At what biaxial strain in the (010) plane does BaZrS3 (Pnma) get a band gap of 0.97 eV, within 0.03 eV? Calculations with PBE in Quantum ESPRESSO answer that. Runs were only possible at -4.5, -3, -1.5 and 0 %, so the answer is limited to those points.

The first run, at 0 %, gives 1.05 eV. With the first run at the end of the range already too high, the search could only move one way. Running -1.5 % gave 0.97 eV. That matches 0.97 eV within tolerance, so the search is done.